To find the biaxial strain in the (001) plane that gives Sr3ZrTi2O9 (Cmmm) a mean nearest-neighbour distance of 2.0691 Å (within 0.0010 Å), we ran a series of LDA calculations in VASP 6.6.1. Only the settings -2.25, -1.5, -0.75 and 0 % can be used here, so any value in between has to be judged from these runs.

Run 1 is at 0 % and yields 2.0852 Å. At this point the result is too high. It is known that stretching a crystal usually moves its atoms apart. Following that, the next run uses -1.5 %, and the value there is 2.0694 Å. That result is close enough to the target, and the search ends.